## Searching crystals of space group P3m1 that contain phosphorus for a given elastic constant C11

Which of these 11 crystals of space group P3m1 that contain phosphorus reaches an elastic constant C11 of 100.0 GPa, within 3.0 GPa? Candidates are calculated singly with PET-OMat-S in UPET. Start from formation energy, known for each candidate from earlier calculations.

| candidate | formation energy (eV/atom) |
|---|---|
| Ta3Nb5P8 | −0.9647 |
| AlIn5As3P3 | −0.2609 |
| Al3In3As5P | −0.3391 |
| AlIn5P6 | −0.2817 |
| Al3BiSbP | −0.1295 |
| Al6As5P | −0.5002 |
| MnCdPI | −0.0795 |
| Ga2InBi2P | 0.0344 |
| AlGeP | −0.3629 |
| Al3Ga3SbP5 | −0.4029 |
| Al2AsP | −0.5456 |

Earlier results for crystals of space group P3m1 that contain phosphorus show that a higher formation energy mostly goes with a lower elastic constant C11. This guides the choice. We start with AlIn5P6: 110.9 GPa. This is too high, so a crystal with a higher formation energy comes next: AlIn5As3P3, with a formation energy of −0.2609 eV/atom. It gives 100.8 GPa. This crystal meets the tolerance and ends the search.